## A search for a set surface energy across films with (110) faces that contain tellurium

We search 10 films with (110) faces that contain tellurium for a surface energy of 0.37 J/m² within 0.02 J/m², running PET-OMAD-S in UPET on one candidate after another. Earlier calculations give the mean nearest-neighbour distance of each candidate, as listed below.

| candidate | crystal structure | film | mean nearest-neighbour distance (Å) |
|---|---|---|---|
| SrTe(110) | rock salt | 14.0 Å | 3.231 |
| GaCuTe2(110) | I-42d | 8.6 Å | 2.536 |
| Sb4Te3Se3(110) | P-1 | 14.0 Å | 2.758 |
| ReTe2(110) | Pa-3 | 4.6 Å | 2.618 |
| ReTeS(110) | F-43m | 8.8 Å | 2.430 |
| SnPbTe2(110) | P4/mmm | 13.0 Å | 3.006 |
| MgTe(110) | rock salt | 12.5 Å | 2.826 |
| AlCuTe2(110) | I-42d | 6.5 Å | 2.554 |
| CoTe2(110) | Pa-3 | 6.7 Å | 2.479 |
| LiInTe2(110) | I-42d | 4.6 Å | 2.806 |

Among films with (110) faces that contain tellurium, those with a larger mean nearest-neighbour distance mostly have a lower surface energy, according to earlier results. We use this to choose the next candidate.

The first calculation, for Sb4Te3Se3(110), returns a surface energy of 0.25 J/m². Too low. The next choice is AlCuTe2(110), with a smaller mean nearest-neighbour distance of 2.554 Å, and it returns 0.32 J/m². That is too low, so the next candidate has a smaller mean nearest-neighbour distance: CoTe2(110), at 2.479 Å. It gives 0.77 J/m². A linear estimate places the target at about 2.546 Å in mean nearest-neighbour distance, so we run GaCuTe2(110), whose mean nearest-neighbour distance of 2.536 Å is nearest. The result is 0.36 J/m². The result lies within the tolerance, so this is the crystal we look for, found after four runs.